**Biaxial strain in the (0001) plane as a means to set the volume per atom of Ti3Co3Si2Ge (P-62m)**

This section finds the biaxial strain in the (0001) plane at which Ti3Co3Si2Ge (P-62m) has a volume per atom of 13.39 Å³, within 0.01 Å³. The runs use MACE-MPA-0 in MACE. Values can be obtained at -1.6, -0.8, 0, +0.8 and +1.6 %, but not in between.

The first setting is 0 %. It gives 13.28 Å³.

So far the value is too low. It is known that stretching a crystal usually gives it more volume. The search therefore moves to +1.6 %, which gives 13.41 Å³.

The results at 0 % and +1.6 % enclose the target. The next run is at +0.8 %, which lies between them. It gives 13.35 Å³.

The best available setting is +1.6 %, with 13.41 Å³. It is not within the tolerance of the target, 13.39 Å³. The target falls between the results of the neighbouring settings +0.8 % and +1.6 %. Interpolating linearly between them gives about +1.33 %.